**Finding the share of Au replaced by Cu at which Au5Sn (R32) reaches a chosen density**

We wish to determine the share of Au replaced by Cu that brings the density of Au5Sn (R32) to 9.128 g/cm³, to within 0.400 g/cm³. The calculations are made in UPET 0.3.1 with PET-OMAD-S. In the present case, a calculation can be run at 0, 40, 60, 80 and 100 % only.

We begin at 60 % and obtain 12.955 g/cm³. We are above the target, and from one result we cannot yet tell the direction. We therefore calculate at 80 % as well, with the result 11.294 g/cm³. Since the last step brought us closer without reaching the target, we continue in the same direction to 100 %. The result is 9.309 g/cm³. The result meets the target of 9.128 g/cm³ within the tolerance, and no further runs are needed.